This section searches for the share of Al replaced by In that brings the volume per atom of AlP (zinc blende) to 22.7 Å³, to within 0.2 Å³, using PBEsol calculations in GPAW. Runs are possible at 0, 25, 50, 75 and 100 %, and not at any setting in between.

At 25 %, the first run yields 21.6 Å³. The value is below the target, and a single run does not show which way to go. A second run at 0 % gives 20.5 Å³. Following a straight line through the last two runs, the target lies near 50 %. The next run uses 50 %, the nearest setting, and gives 22.7 Å³. This meets the target of 22.7 Å³ within the tolerance, and no further runs are needed.